A worked search: the volume per atom of crystals that contain sulfur

In this example we had 10 crystals that contain sulfur and wanted to find one with a volume per atom of 23.96 Å³, within 0.30 Å³. We calculated the volume per atom with PBE+D3(BJ) in VASP, one candidate at a time.

The table below lists the mean atomic mass of each candidate, which was already known before the search.

| candidate | mean atomic mass (u) |
|---|---|
| W2SeS3 (Pm) | 90.47 |
| ReMoSe2S2 (Cm) | 84.04 |
| Zn2Al2S5 (P-3m1) | 38.34 |
| VSBrCl (Imm2) | 49.59 |
| Ga2In4Se5S (Cm) | 85.47 |
| Mo2SeS3 (Pmc2_1) | 61.18 |
| ZrHf3Te4Se2S2 (Cm) | 113.26 |
| CdGeS2 (I4/mcm) | 62.29 |
| Ta3MoS8 (Cm) | 74.61 |
| Hf3TeSe2S3 (P31m) | 101.91 |

Our choice was guided by earlier results for crystals that contain sulfur. In those, a higher mean atomic mass had mostly come with a larger volume per atom.

As the first candidate we took ZrHf3Te4Se2S2. The result was 26.14 Å³. Since the value was too high, the next candidate needed a lower mean atomic mass. We took Hf3TeSe2S3 (101.91 u), which gave 23.87 Å³. Since this matched the target of 23.96 Å³ closely enough, we had found the crystal we wanted.